Films that contain scandium: crystal with a given density of states near the Fermi level

Question: which of the 14 films that contain scandium has a density of states near the Fermi level of 0.91 states/eV per atom, within 0.03 states/eV per atom? The density of states near the Fermi level is calculated with PBEsol in GPAW, one candidate at a time.

The mean nearest-neighbour distance of each candidate is known from earlier calculations:

```
candidate        crystal structure                     film  mean nearest-neighbour distance (Å)
ScGa4Mo2(101)               I4/mmm                    4.1 Å                                 2.58
Sc2Pt3Si2(010)                Pbam                   13.0 Å                                 2.53
ScP(001)                 rock salt                   15.8 Å                                 2.60
ScRu(110)                CsCl type                    6.7 Å                                 2.70
ScCu(010)                     Cmcm                   14.8 Å                                 2.64
ScZrGa2(110)                  Pmmm                    9.6 Å                                 2.84
Sc4Ta6C5(11-20)                  –   8 Å, Sc at the surface                                 2.11
ScIr3(111)                       –   9 Å, Sc at the surface                                 2.71
ScTaGa2As2(110)               F222                    4.4 Å                                 2.55
MgSc2Al(110)               Heusler                    9.7 Å                                 2.94
Sc2ZnPt(110)               Heusler                    4.6 Å                                 2.64
ScTaC2(11-20)                 R-3m                    9.5 Å                                 2.13
Sc2TaN3(110)                     –  10 Å, Ta at the surface                                 2.14
Sc3Ti2N5(001)                    –  11 Å, Ti at the surface                                 2.08
```

In earlier results for films that contain scandium, the density of states near the Fermi level is mostly higher where the mean nearest-neighbour distance is larger. This is used to select among the candidates.

Run 1, ScGa4Mo2(101): 0.68 states/eV per atom. Below the target, so the choice moves to a larger mean nearest-neighbour distance. ScIr3(111) (2.71 Å) gives 1.01 states/eV per atom. Too high, so a crystal with a smaller mean nearest-neighbour distance is next: ScCu(010), with mean nearest-neighbour distance 2.64 Å. It gives 0.90 states/eV per atom. The target is 0.91 states/eV per atom, and this crystal meets it. Total: three runs.